Using PET-OMat-S in UPET 0.3.1, we look for the biaxial strain in the (010) plane at which TiO2 (P2_1/c) has a volume per atom of 9.79 Å³, give or take 0.01 Å³. Calculations are only available at the following settings: -1.5, -1, -0.5 and 0 %.

At 0 %, the first run gives 9.97 Å³.

The value so far is too high. Since stretching a crystal usually gives it more volume, the next setting to try is -0.5 %, which gave 9.91 Å³.

Following a straight line through the last two runs, the target falls at about -1.50 %. So the next run is at -1.5 %, the nearest available setting, giving 9.78 Å³.

That falls within the tolerance, which finishes the search after three runs.